Target: a density of 6.60 g/cm³ within 0.07 g/cm³, among 9 crystals that contain arsenic. Each candidate is calculated in turn with RPBE in the unnamed plane-wave code. Each candidate's mean atomic mass is known beforehand and listed below.

| candidate | mean atomic mass (u) |
|---|---|
| AlAs (zinc blende) | 51 |
| SnAs (rock salt) | 97 |
| As2Se (I4_1/amd) | 76 |
| ScAs (rock salt) | 60 |
| In3As (Cu3Au type) | 105 |
| MnAs (NiAs type) | 65 |
| BAs (zinc blende) | 43 |
| InAs (zinc blende) | 95 |
| GaAs (zinc blende) | 72 |

Earlier results for crystals that contain arsenic show that a higher mean atomic mass mostly goes with a higher density. This guides the choice among the candidates.

The first candidate is BAs, with a density of 5.02 g/cm³. The result is too low, so As2Se follows, with a higher mean atomic mass of 76 u. It yields 5.59 g/cm³. Too low. Next is SnAs, whose mean atomic mass is higher at 97 u, giving 6.39 g/cm³. A straight line through the last two results puts the target at a mean atomic mass of about 103 u. Of those left, In3As comes nearest (105 u) and gives 6.58 g/cm³. The result is within the tolerance, and this crystal is the one sought.